The aim is to find, among 15 crystals of four elements, one with a density of 5.641 g/cm³ (tolerance 0.300 g/cm³). Each candidate is calculated in turn with PBE in VASP. Known values of the mean atomic mass for the candidates:

| candidate | structure | mean atomic mass (u) |
|---|---|---|
| Zn5Te2SeS2 | I-4m2 | 72.52 |
| KTa2AgO6 | P4/mmm | 60.49 |
| Na3Li4AgSe4 | P-43m | 43.37 |
| MnFeP2O6 | R3 | 26.87 |
| ZrSiGe2S8 | Immm | 43.42 |
| Al4NiCu2Ir | Cmmm | 60.74 |
| Li2PH2Cl | Pm | 13.72 |
| CaIn2SbP | P6_3mc | 84.49 |
| Si4BiSb3O14 | R-3m | 41.39 |
| LiTa2AuO6 | R3 | 66.18 |
| Ge2BiSb3Te8 | C222 | 124.31 |
| AlGa4In3As8 | Pm | 78.11 |
| NiWPb2O6 | I4/m | 75.29 |
| WTeSO9 | P3m1 | 40.62 |
| Na6TeSCl2 | C2 | 36.85 |

Among crystals of four elements, a higher mean atomic mass has mostly gone with a higher density in earlier results. The choice follows this. First up is Si4BiSb3O14: 6.326 g/cm³. Above the target, hence Na6TeSCl2 next, whose mean atomic mass of 36.85 u is lower. Result: 2.109 g/cm³. Too low. Next is WTeSO9, with the higher mean atomic mass of 40.62 u, giving 5.534 g/cm³. That matches 5.641 g/cm³ within tolerance, and this crystal is the one looked for, found after three runs.